Selecting among crystals of space group R-3 that contain oxygen by their band gaps

The aim is to find, among 13 crystals of space group R-3 that contain oxygen, one with a band gap of 2.442 eV to within 0.200 eV. I compute the band gap for one candidate at a time using LAK in VASP 6.6.1.

I start from the formation energy values of the candidates, known from earlier calculations and collected in the following table.

```
candidate,formation energy (eV/atom)
KSbO3,-1.9236
Ag2WSnO6,-1.6248
Na2PdO6,-0.7623
La2ZnSiO6,-3.1774
NaSbO3,-1.9339
BaSnB2O6,-2.6958
MgSnB2O6,-2.5972
TaSn2BiO6,-1.9059
CaLa2SiO6,-3.4565
TlSbO3,-1.5822
La2ScAlO6,-3.7716
Cu2WSnO6,-1.6521
CaSnB2O6,-2.7145
```

Among crystals of space group R-3 that contain oxygen, a higher formation energy has mostly gone with a smaller band gap in earlier results, and I rely on this to choose among the candidates. A first calculation for La2ZnSiO6 yields 4.841 eV. Since the value is too high, the next candidate should have a higher formation energy. I take TaSn2BiO6 (-1.9059 eV/atom), which yields 2.274 eV. This crystal matches the target of 2.442 eV within the tolerance, so it is the one I was looking for. The search took two runs.